**Crystals that contain silver: picking a crystal by its density of states near the Fermi level**

The task is to find, among 8 crystals that contain silver, one with a density of states near the Fermi level of 0.409 states/eV per atom, to within 0.004 states/eV per atom. Each candidate needs its own r2SCAN+rVV10+SOC calculation in the unnamed code.

Earlier calculations give the mean nearest-neighbour distance for every candidate. We collect these values in the following table.

```
candidate  structure  mean nearest-neighbour distance (Å)
InAg2Au       P4/mmm                                2.878
AgPd2Sn        P-6m2                                2.684
InAg2Sn       P4/mmm                                3.072
AgAu2Sn        P-6m2                                2.756
AgAu3           Pmm2                                2.846
InAg2Ge       P4/mmm                                2.953
GaInAg2       P4/mmm                                2.938
Cu2AgSn        P-6m2                                2.527
```

Among crystals that contain silver, those with a larger mean nearest-neighbour distance mostly have a lower density of states near the Fermi level in earlier results, and this guides our choice.

1. For InAg2Au, the first candidate, you obtain 0.270 states/eV per atom.
2. That is too low, so the next candidate has a smaller mean nearest-neighbour distance: Cu2AgSn, with 2.527 Å. It gives 0.409 states/eV per atom.

The value is close enough to 0.409 states/eV per atom, so this crystal is the answer.